Search over 10 crystals of three elements for a minimum direct gap of 3.13 eV within 0.10 eV. Method: LDA in CP2K 2026.2, one candidate per run. Before these calculations, the structures were relaxed using r2SCAN+D3(BJ). Known mean atomic mass of each candidate:

```
candidate          mean atomic mass (u)
MgGeO3 (Pnma)                      29.0
Sb4Se3S3 (P2_1/m)                  82.0
AlIn3Se4 (P1)                      85.9
AlB5N6 (P-62m)                     13.8
Ga2TeSe (P6_3mc)                   86.5
InB5N6 (P-62m)                     21.1
MgH6C2 (P2_1/c)                     6.0
GaInO3 (Cmc2_1)                    46.5
ScHO2 (Pnma)                       19.5
ScHO2 (R-3m)                       19.5
```

The choice is guided by earlier results for crystals of three elements: a higher mean atomic mass mostly means a smaller minimum direct gap. Start with AlB5N6: 3.67 eV. To come down, the search turns to a higher mean atomic mass: MgGeO3 (mean atomic mass 29.0 u) yields 3.15 eV. This matches 3.13 eV within the tolerance, so this crystal is the one looked for.